Which biaxial strain in the (100) plane brings the volume per atom of ZnCoSiO4 (Imma) to 9.88 Å³? We accept results within 0.03 Å³. Each run is done with LAMMPS at the rigid-ion Morse level. Runs can be done at -2, -1, 0, +1 and +2 % and nowhere else. Any answer has to come from one of these settings.

We start at −1 %. The result is 9.76 Å³.

The last result is too low. The relevant physics is that stretching a crystal usually gives it more volume. 0 % lies on the side this suggests. Its result is 9.88 Å³.

That is within the tolerance of the target. The search ends here.